# Finding the biaxial strain in the (0001) plane that gives ZrTe (WC type) a chosen density

The goal is to find the biaxial strain in the (0001) plane that gives ZrTe (WC type) a density of 7.316 g/cm³, within 0.009 g/cm³. Calculations with PBE in CP2K 2026.2 are used for this. We were limited to runs at -0.75, 0, +0.75 and +1.5 %.

The search begins at 0 %. Here the result is 7.377 g/cm³. So far the result is too high. Since stretching a crystal usually lowers its density, the next setting should be +0.75 %. The run with +0.75 % gives 7.314 g/cm³. This is within the tolerance. The search is complete.